# Adjusting biaxial strain in the (10-10) plane to reach a chosen density in Ni (hcp)

This search looks for the biaxial strain in the (10-10) plane at which Ni (hcp) reaches a density of 9.937 g/cm³, within 0.010 g/cm³. I ran the calculations with LDA in CP2K. The available settings are limited to -3, -2, -1 and 0 %, and I have no runs at any other value.

Starting point: -2 %, result 9.852 g/cm³. The value so far is too low. Since stretching a crystal usually lowers its density, I moved to -3 %, which gave 9.942 g/cm³. The result lies within the tolerance of the target, so no further runs are needed.